## ZnS (zinc blende): strain along [111] under uniaxial stress required for a given mean nearest-neighbour distance

For ZnS (zinc blende), which strain along [111] under uniaxial stress gives a mean nearest-neighbour distance of 2.3352 Å within 0.0004 Å? Calculations with PET-MAD-S 1.6 in UPET decide. Only the settings -1, -0.5, 0, +0.5 and +1 % are available for calculation.

First run, at 0 %: 2.3342 Å. The value is too low. Given that stretching a crystal usually moves its atoms apart, the appropriate next setting is +1 %. The run with +1 % gives 2.3361 Å. By a straight line through the last two points, the target lies at about +0.53 %. Next run at +0.5 %, the nearest possible setting, gives 2.3351 Å. That meets the target: +0.5 %, with 2.3351 Å, after three runs.